The aim of this search is to find the thickness of a film with (010) faces at which the band gap of CaF2 (Pnma) reaches 8.5 eV, within 0.1 eV. Each run is an r2SCAN calculation in the unnamed plane-wave code. No run can be made at settings other than 3.6, 5.3, 7.1 and 8.9 Å.

The first run, at 5.3 Å, gives 7.7 eV.

The value so far is too low, but one run gives no direction. A second run at 3.6 Å gives 8.5 eV.

The search is complete after two runs, because this value is within the tolerance.